Finding a crystal with a target band gap among crystals of four elements

We want to find, among 13 crystals of four elements, one with a band gap of 0.962 eV (within 0.060 eV). Each candidate is calculated in turn using LDA in GPAW with local orbitals. All structures used here come from an earlier relaxation with PBEsol. As a guide, the mean atomic mass of all candidates is listed here.

```
candidate          mean atomic mass (u)
CaGaInTe4 (I-4)                     105
GaIn2BAs4 (Pm)                       76
MgAg2SiSe4 (I-4)                     73
ZnCd3SeS3 (Cm)                       72
MgAg2SiTe4 (I-4)                     97
AgAuRe2O8 (I-4)                      67
Co2W2BAs (Pmn2_1)                    95
MgAg2SiS4 (I-4)                      50
LiAgPtSn (F-43m)                    107
Al2InBSb4 (Pmm2)                     83
Li2AlGaTe4 (I-4)                     78
MgAg2SiO4 (I-4)                      42
SiGe2SnO8 (P-1)                      35
```

Among crystals of four elements, the earlier results show a trend: a higher mean atomic mass mostly comes with a smaller band gap. This tells us where to look.

I started with LiAgPtSn, whose band gap comes out as 0.000 eV.

Since the result is too low, I moved to a crystal with a lower mean atomic mass, namely MgAg2SiSe4 (73 u), which gives 0.891 eV.

A straight line through the last two results puts the target at a mean atomic mass of about 70 u. Of the remaining candidates, ZnCd3SeS3 is closest, at 72 u, and it gives 0.843 eV.

For ZnCd3SeS3 the result moved away from the target, which shows that the mean atomic mass alone is not a reliable guide. Since the result is too low, I moved to a crystal with a lower mean atomic mass, namely AgAuRe2O8 (67 u), which gives 0.943 eV.

This crystal matches the target within tolerance, which ends the search.